The aim is to find the share of Na replaced by Li at which Na2CO3 (P6_3/mmc) has a band gap of 7.066 eV, within 0.040 eV. The runs were made with mBJ in VASP 6.6.1. Structural relaxation had been done earlier, with HSE06. Runs are possible at 0, 25, 50, 75 and 100 %, and not at any setting in between.

At 50 %, the first run yields 7.178 eV. The value is too high, but one run alone does not show the direction. A run at 25 % follows and gives 7.457 eV.

The last step went the wrong way, so the next run is at 75 %, on the other side. It gives 7.082 eV. This is within the tolerance of the target, so the search ends after three runs.